## Finding the biaxial strain in the (0001) plane that gives SnSb2Te4 (R-3m) a chosen maximum zone-centre phonon frequency without LO shift

Target: a maximum zone-centre phonon frequency without LO shift of 172.9 cm⁻¹ for SnSb2Te4 (R-3m), within 0.9 cm⁻¹, reached by adjusting the biaxial strain in the (0001) plane. Method: r2SCAN+rVV10, in the unnamed plane-wave code. Calculations are available only at the following settings: -2.4, -1.2, 0, +1.2 and +2.4 %.

We begin at +2.4 %, which yields 159.3 cm⁻¹. The starting setting was the most extreme one available, and the value it produced was too low. It follows that the answer must lie among the settings on one side only. The next step therefore takes +1.2 %, with the result 163.8 cm⁻¹. Assuming a straight-line dependence through the last two runs, the target would be met at about −1.2 %. At −1.2 %, the nearest available setting, the result is 172.8 cm⁻¹. The result lies close enough to the target of 172.9 cm⁻¹, and the search stops after three runs.